The aim is the strain along [010] under uniaxial stress giving HfSnS3O (Cm) a band gap of 0.69 eV, within 0.01 eV, found by r2SCAN calculations in VASP. The runs are restricted to 0, +1.2, +2.4 and +3.6 %.

Initially, at +2.4 %, the value is 0.77 eV. The value is too high, and one run does not show which way to go, so +3.6 % is tried next: 0.82 eV.

By a straight line through the two latest runs, the target lies at about +0.5 %, so 0 % is next, giving 0.69 eV. This is within the tolerance of the target, and the search ends.